## Finding the biaxial strain in the (001) plane that gives Si2GeSn (P-4m2) a chosen elastic constant C33

At which biaxial strain in the (001) plane does the elastic constant C33 of Si2GeSn (P-4m2) come to 128.34 GPa, within 0.60 GPa? This is answered with PBEsol in Quantum ESPRESSO. Values can be obtained at -1.5, -1, -0.5 and 0 %, but not in between.

The first setting is 0 %. It gives 115.75 GPa. The opening run used the extreme setting at one end. Its result was too low. So the search moves inward to -1 %. This gives 123.91 GPa. A straight line through the last two points crosses the target at about -1.54 %. The run at -1.5 %, the nearest setting, gives 128.04 GPa. With this, the target is reached. Three runs were needed in total.